The target is a minimum direct gap of 2.7 eV ± 0.1 eV. Among 12 crystals that contain oxygen, candidates are calculated one by one using r2SCAN+D3(BJ) (unnamed code).

Earlier calculations give the formation energy of each candidate:

```
candidate  structure  formation energy (eV/atom)
Ta3SbO10        Pmm2                      -2.646
Sr3LiSbO6       R-3c                      -2.683
MgHfO3           R-3                      -3.452
ZrHf2TiO8       C222                      -3.636
TeCO             R3m                      -0.145
La2Si2O7      P2_1/m                      -3.496
H3C4O         P2_1/c                      -0.165
KSn2BiO6        C2/m                      -1.574
Hf3SnO8         Immm                      -3.306
Hf3TiO8         Pmm2                      -3.629
LaYI2O2         Imma                      -3.187
BSbO4       I4_1/amd                      -1.841
```

For crystals that contain oxygen, a smaller minimum direct gap is mostly found together with a higher formation energy, according to earlier results. Candidates are chosen accordingly.

The first calculation, for Hf3SnO8, yields 3.5 eV. This is above the target, so the next candidate has a higher formation energy: Ta3SbO10, with a formation energy of -2.646 eV/atom. It gives 2.8 eV. As this result lies within tolerance of the target value, this crystal is the one sought.